A prescribed band gap for Pb3TeSe2 (Immm) and the strain along [010] under uniaxial stress required to reach it

Calculations with PBE, performed with GPAW 26.7.0, are used to establish at which strain along [010] under uniaxial stress the band gap of Pb3TeSe2 (Immm) comes to 0.32 eV within 0.01 eV. The settings open to calculation are restricted to -2.4, -1.6, -0.8 and 0 %.

The starting point is -2.4 %, for which 0.27 eV is found.

The first run was made at the outermost setting available, and the value it gave lies below the target. Only settings on one side therefore remain, and the next run is made at -0.8 %, which gives 0.37 eV.

If the last two runs are joined by a straight line, the target is reached at about -1.60 %. The nearest setting that can be used is -1.6 %, where the value is 0.32 eV.

With this result the target of 0.32 eV is reached within the tolerance, and the search is ended.

A summary of every run described so far is provided below, with the runs listed in the order in which they were made.

```
strain (%)  band gap (eV)
-2.4                 0.27
-0.8                 0.37
-1.6                 0.32
```